**Which of the crystals that contain manganese has the longitudinal speed of sound we want?**

The question is which of 15 crystals that contain manganese has a longitudinal speed of sound of 6.2 km/s, to within 0.1 km/s. To answer it, we calculate the longitudinal speed of sound candidate by candidate, using MACE-MPA-0 in MACE 0.3.16. For every candidate, the mean atomic mass is known in advance:

```
candidate	structure	mean atomic mass (u)
MnCd4Te5	Imm2	114.3
MnCoNi2B2	Fmm2	42.1
MnCoNiPd	Pmm2	69.7
Mn3Fe5	Im-3m	55.5
Mn3Cu3Sn2	Amm2	74.1
MnFeNi5Pd	P4/mmm	63.8
MnFeNi9Pt	P4mm	69.5
MnFePd5Pt	Pmmm	104.7
Mg6MnO8	Fm-3m	21.9
Mn3Cu2AuSn2	Pm	90.8
ZrMnF6	Fm-3m	32.5
MnFe2Ni	P4/mmm	56.3
MnMoS3	P2_1/m	49.4
MgTi4MnO8	F-43m	28.5
Mn2Ni4PdPt	Pmmm	80.8
```

We can use a trend seen in earlier results for crystals that contain manganese. Those with a higher mean atomic mass mostly have a lower longitudinal speed of sound, which tells us where to look. The first candidate is Mn3Cu3Sn2, which gives 3.9 km/s. To bring the value up, we go to a crystal with a lower mean atomic mass: ZrMnF6, at 32.5 u. This gives 6.3 km/s. This is the one we were after, with the target of 6.2 km/s met, and the search ends after two runs.